Using PET-OMat-S in UPET, we look for the biaxial strain in the (111) plane at which the mean nearest-neighbour distance of CsPbBr3 (cubic perovskite) equals 3.225 Å to within 0.001 Å. For this question the available settings are -2, -1, 0, +1 and +2 %. Intermediate values cannot be run.

A first run at +2 % yields 3.254 Å. The result so far is too high, and stretching a crystal usually moves its atoms apart. On that basis the search continues with 0 %, which returns 3.252 Å. We moved in the right direction, but not far enough. The next run is at -1 %, further on, and gives 3.238 Å. Drawing a straight line through the last two results, we expect the target at about -1.9 %. The nearest setting we can use is -2 %, and it gives 3.225 Å. The result lies within the tolerance, which completes the search after four runs.